At what pressure does Mg4HfSiO8 (C2/m) reach a mean nearest-neighbour distance of 1.878 Å, to within 0.002 Å? Calculations with MACE-MPA-0 in MACE can settle this. You can't pick an arbitrary value here. Runs are possible only at 0, 4, 8, 12 and 16 GPa.

I started at 0 GPa, which gives 1.922 Å. The value so far is too high. Since pressure usually brings the atoms closer together, the next setting to try is 4 GPa, and that gives 1.910 Å. Drawing a straight line through the last two points puts the target near 14.7 GPa. The closest setting I can use is 16 GPa, and it gives 1.878 Å. That meets the target within the tolerance, and the search ends here.

The table below lists every run from above in the order it was carried out.

| pressure (GPa) | mean nearest-neighbour distance (Å) |
|---|---|
| 0 | 1.922 |
| 4 | 1.910 |
| 16 | 1.878 |